Of 12 sheets that contain germanium, which reaches a band gap of 1.22 eV (tolerance 0.10 eV)? Each candidate is calculated in turn with optB88-vdW in CP2K.

Earlier calculations give the following mean nearest-neighbour distance for the candidates.

\begin{tabular}{lrr}
\hline
candidate & form & mean nearest-neighbour distance (Å) \\
\hline
GeSnBi4Se8 & single layer & 2.8671 \\
GeSnBi4Te8 & single layer & 3.0715 \\
Ge5Pb3Se5S3 & single layer & 2.6150 \\
Tl2GePbTe2 & single layer & 2.8769 \\
GeBi2Te2Se2 & single layer & 2.9797 \\
Hf2GeSnO6 & single layer & 2.0654 \\
GeSe & single layer & 2.5842 \\
GeSnBi4S8 & single layer & 2.7368 \\
GeSb2Te2S2 & single layer & 2.8433 \\
Ge2SeS & 3 layers & 2.5185 \\
GeBiSbTe4 & 2 layers & 3.0500 \\
GeSnS4 & single layer & 2.4949 \\
\hline
\end{tabular}

Earlier results for sheets that contain germanium show that a larger mean nearest-neighbour distance mostly goes with a smaller band gap. This guides the choice of the next candidate. First run on Ge5Pb3Se5S3: 0.96 eV. A smaller mean nearest-neighbour distance should raise the result. Candidate Ge2SeS (2.5185 Å) gives 1.25 eV. This crystal is the one sought. Search complete.